# Finding a crystal with a specified density of states near the Fermi level among crystals that contain iridium

Among 10 crystals that contain iridium, one with a density of states near the Fermi level of 0.52 states/eV per atom (within 0.03 states/eV per atom) is sought. Candidates are calculated one after the other with revTPSS in VASP. The mean atomic mass is already known for every candidate and is listed below.

| candidate | mean atomic mass (u) |
|---|---|
| Pt2Ir2SiGe3 (Pm) | 128 |
| IrRu4W (Amm2) | 130 |
| PtIr (CsCl type) | 194 |
| LiIr (WC type) | 100 |
| LaIr5 (P6/mmm) | 183 |
| IrRu (P4/nmm) | 147 |
| LaIrGe (I4_1md) | 135 |
| PtIr (R-3m) | 194 |
| IrO2 (rutile) | 75 |
| PtIrW2 (Pmm2) | 189 |

For crystals that contain iridium, earlier results show that a higher mean atomic mass mostly goes with a higher density of states near the Fermi level. This was used to guide the choice. Starting with IrRu, a value of 0.87 states/eV per atom is found. To bring the result down, LiIr was tried, having a lower mean atomic mass of 100 u. It gives 0.63 states/eV per atom. A straight line through the last two results puts the target at a mean atomic mass of about 78 u. Of the remaining candidates, IrO2 comes nearest (75 u), and it gives 0.50 states/eV per atom. This crystal meets the tolerance and is the one that was looked for.